The question here was which of the 10 crystals of space group F-43m reaches a longitudinal speed of sound of 6.90 km/s to within 0.10 km/s. I used PBE in the unnamed plane-wave code and calculated the candidates one after the other.

For every candidate the mean atomic mass was known beforehand, as shown in the table.

<table>
<tr><th>candidate</th><th>mean atomic mass (u)</th></tr>
<tr><td>MgHfTlAg</td><td>128.8</td></tr>
<tr><td>TiSiO4</td><td>23.3</td></tr>
<tr><td>MgZrTlAg</td><td>106.9</td></tr>
<tr><td>BaSrZrTiO6</td><td>46.0</td></tr>
<tr><td>CsLiWO4</td><td>55.4</td></tr>
<tr><td>CoW2Si</td><td>113.7</td></tr>
<tr><td>CsLiCrO4</td><td>36.5</td></tr>
<tr><td>Na2CdPb</td><td>91.4</td></tr>
<tr><td>Na2CdGe</td><td>57.8</td></tr>
<tr><td>BaSrHfTiO6</td><td>54.7</td></tr>
</table>

I chose the next candidate based on earlier results for crystals of space group F-43m, where a higher mean atomic mass usually comes with a lower longitudinal speed of sound. For Na2CdPb, the first candidate, I got a longitudinal speed of sound of 2.52 km/s. The value was too low. I therefore picked TiSiO4, with a lower mean atomic mass of 23.3 u, and got 8.89 km/s. A linear estimate from the last two results pointed to a mean atomic mass of about 44.6 u. I picked BaSrZrTiO6, with 46.0 u, as the closest remaining crystal and obtained 7.06 km/s. The straight line through the two most recent results meets the target at a mean atomic mass of about 48.0 u. The nearest candidate still left was BaSrHfTiO6 (54.7 u), which gave 6.60 km/s. In the end, the search gave no crystal in the range I needed. My results and the search rule placed the wanted mean atomic mass between 46.0 u and 54.7 u, and none of the candidates still open to me has a value there. The nearest result I obtained belongs to BaSrZrTiO6, with 7.06 km/s.